Here the goal is a band gap of 4.38 eV for BN (zinc blende), within 0.01 eV, and the setting to vary is isotropic strain. All runs use PBEsol in the unnamed code. Runs were only possible at -5.06, -4, -2.79, -1.83, 0 and +0.88 %, so the answer is limited to those points.

Starting at 0 %, the result is 4.29 eV.

To see which way to go from a value that is too low, a second run at −2.79 % is needed. It gives 4.38 eV.

Close enough: the result is within tolerance, and two runs were needed in total.